Finding a crystal with a wanted effective electron mass among crystals of space group P4/nmm

Here we look for a crystal with an effective electron mass of 0.31 mₑ, within 0.01 mₑ, among 12 crystals of space group P4/nmm. One candidate at a time is calculated with LDA using VASP 6.6.1. Here is the band gap of every candidate, taken from earlier calculations:

\begin{tabular}{lr}
\hline
candidate & band gap (eV) \\
\hline
NaCuS & 0.45 \\
CuBiSO & 0.55 \\
KCuTe & 0.63 \\
BaLiTeF & 2.50 \\
KMgSb & 1.26 \\
CaClF & 5.33 \\
BaAuTeF & 0.57 \\
MgCdO2 & 0.79 \\
KNaTe & 2.02 \\
BaHI & 2.21 \\
KTlTeCl6 & 2.13 \\
LiBeAs & 0.92 \\
\hline
\end{tabular}

For crystals of space group P4/nmm, earlier results show a common pattern: when the band gap is larger, the effective electron mass is mostly larger as well. Let's use that to pick candidates.

First on the list is KTlTeCl6, which gives an effective electron mass of 0.42 mₑ. Because the result is too high, we choose LiBeAs, whose band gap of 0.92 eV is smaller. Its result is 0.31 mₑ. Here we have found the crystal we wanted, after two runs.